At which strain along [100] under uniaxial stress does the mean nearest-neighbour distance of WMo3 (P2/m) reach 2.7270 Å, to within 0.0007 Å? Calculations with PBE in CP2K 2026.2 answer the question. The available runs cover 0, +1.5, +3 and +4.5 % and nothing in between.

At +1.5 %, the first calculation yields 2.7357 Å. The result lies above the target, and one run cannot tell whether to raise or lower the setting. A second run at 0 % probes this and gives 2.7408 Å. The last two results, joined by a straight line, suggest about +4.1 %. At +4.5 %, the nearest setting on offer, the value is 2.7271 Å. With the target reached within the tolerance, no further runs are needed. In total the search took three runs.